Search over biaxial strain in the (001) plane for Ba2SrTi3O9 (P4mm), target minimum direct gap 2.05 eV within 0.01 eV, using LDA in GPAW 26.7.0. Choice of setting is restricted to -0.8, 0, +0.8 and +1.6 %.

The first setting, +1.6 %, gives 1.91 eV.

Value too low at the extreme setting of the first run. That leaves settings on one side only. Next: 0 %, giving 2.05 eV. This is within tolerance, and the search ends after two runs.